**Selection of a crystal with a given surface energy from films that contain tellurium**

The question is which of 11 films that contain tellurium has a surface energy equal to 0.546 J/m² to within 0.010 J/m². Candidates are calculated one after another with PET-OMat-S, using UPET 0.3.1.

Values of mean nearest-neighbour distance for all candidates are available from earlier calculations and are given in the table.

```
candidate        crystal structure    film  mean nearest-neighbour distance (Å)
MgZn4Te5(11-20)                R3m   6.5 Å                               2.6442
MgZnTe2(110)                 I-42d   6.7 Å                               2.6597
BiSb3Te5Se(010)                 Cm   6.4 Å                               2.8363
TiRuTe(110)           half-Heusler   8.6 Å                               2.5213
LiInTe2(110)                 I-42d  13.8 Å                               2.7641
KNaTe(001)                    Pnma  18.8 Å                               3.2299
AuTeI(001)                  P2_1/c   7.1 Å                               2.6532
MnZnTe2(11-20)                 R3m   6.5 Å                               2.6509
Al2TeC(11-20)                  R3m   7.2 Å                               2.1005
NiTe2(10-10)             CdI2 type  13.3 Å                               2.5443
NiTeSe(11-20)                 P3m1   5.6 Å                               2.3731
```

Earlier results for films that contain tellurium show that those with a larger mean nearest-neighbour distance mostly have a lower surface energy. This guides the choice of candidates.

For MgZn4Te5(11-20), the first crystal calculated, the surface energy comes out as 0.259 J/m².

Below target. Selecting a smaller mean nearest-neighbour distance: NiTeSe(11-20), mean nearest-neighbour distance 2.3731 Å, result 0.552 J/m².

The value lies within the tolerance around the target of 0.546 J/m², so this crystal is the one sought.